Screening crystals that contain barium by bulk modulus

Which of 12 crystals that contain barium has a bulk modulus of 38 GPa, within 3 GPa? We calculate the bulk modulus with PET-OMAD-S in UPET, one candidate at a time.

The mean nearest-neighbour distance of each candidate is known from earlier calculations and appears below.

```
candidate	structure	mean nearest-neighbour distance (Å)
Ba2CaMoO6	I4/m	2.127
BaSr3Li4P4	C2/m	2.744
BaZnGaPt	R3m	2.738
BaPb2	CdI2 type	3.231
BaHfInGe2	Cmmm	2.806
BaCd2Sb2	P-3m1	2.992
Ba3In2Cl2O5	I4/mmm	2.435
Ba5Se4S	Immm	3.239
Ba2GeSn5	Amm2	3.098
Ba2TiSnO6	Amm2	2.120
BaSrGa10	P6/mmm	2.824
BaH2	fluorite	2.701
```

For crystals that contain barium, earlier results link a larger mean nearest-neighbour distance to a lower bulk modulus in most cases. The search uses this to pick candidates.

The candidate BaSrGa10 goes first and gives 49 GPa.

The value is too high. Next comes BaCd2Sb2, with a larger mean nearest-neighbour distance of 2.992 Å, and it gives 40 GPa.

This is the crystal sought. The search takes two runs in all.